The task is to find which of 8 crystals that contain sodium has a minimum direct gap of 2.7 eV, within 0.1 eV. We calculate the minimum direct gap one candidate at a time with PBEsol in Quantum ESPRESSO.

The following table gives the mean atomic mass of every candidate.

| candidate | structure | mean atomic mass (u) |
|---|---|---|
| NaSbN2 | R-3m | 43.2 |
| NaLiCrO4 | Cmcm | 20.8 |
| K2Na2I2O | I4/mmm | 56.3 |
| NaRhO2 | R-3m | 39.5 |
| Na3AsS3 | R3c | 34.3 |
| Na4HgP2 | R-3m | 50.6 |
| NaN3 | P4/mmm | 16.3 |
| NaLiB2H8 | Amm2 | 5.0 |

Earlier results for crystals that contain sodium show that a higher mean atomic mass mostly goes with a smaller minimum direct gap. This guides the choice of the next candidate. The first candidate is NaRhO2, with a minimum direct gap of 1.4 eV. That is too low, so the next candidate has a lower mean atomic mass: NaLiCrO4, at 20.8 u. It gives 2.7 eV. That result matches the target within the tolerance, and this crystal is the one the search looks for.